The question is at which biaxial strain in the (0001) plane the minimum optical phonon frequency of TiS (NiAs type) reaches 255.17 cm⁻¹, within 0.40 cm⁻¹, and LDA calculations in the unnamed plane-wave code are used to find it. Only 0, +0.75, +1.5 and +2.25 % are available as settings for the runs.

The first run, at 0 %, gives 263.47 cm⁻¹. The first run used the setting at the very end of the range, and its result was too high, so the search continued with the settings on the only side left, beginning with +1.5 %. It gave 258.23 cm⁻¹. Drawing a straight line through the two most recent points puts the target near +2.38 %, so the next run is at +2.25 %, the closest setting available, and it yields 255.26 cm⁻¹. This is close enough to the target of 255.17 cm⁻¹, and the search ends after three runs.